Which of 8 crystals of space group C2/m has a net spin moment per atom of 0.25 μB, within 0.05 μB? We calculate the net spin moment per atom for one candidate at a time with PW91 in SIESTA.

From earlier calculations, we have the following values of mean nearest-neighbour distance for the candidates.

```
candidate   mean nearest-neighbour distance (Å)
BaMoP2O8                                   1.70
Li2ZrNiO4                                  2.07
Al2CoRh                                    2.53
AlRuSb2O6                                  1.98
FeCo                                       2.45
Sr3CdFe2O6                                 2.14
Cr3S4                                      2.41
BaMoAs2O8                                  1.85
```

For crystals of space group C2/m, a larger mean nearest-neighbour distance has mostly gone along with a larger net spin moment per atom in earlier results. That trend guides which candidate to try. The first candidate is FeCo, with a net spin moment per atom of 2.24 μB. The last result is too high, which points to a crystal with a smaller mean nearest-neighbour distance. For BaMoP2O8, with 1.70 Å, we get 0.17 μB. The last result is too low, which points to a crystal with a larger mean nearest-neighbour distance. For AlRuSb2O6, with 1.98 Å, we get 0.06 μB. Contrary to expectation, AlRuSb2O6 takes us further from the target. The mean nearest-neighbour distance is evidently not the whole story, and the search continues. With the result below the target, we try Li2ZrNiO4, whose mean nearest-neighbour distance of 2.07 Å is larger. Its result is 0.25 μB. That makes it the crystal the search was after, and it ends after four runs.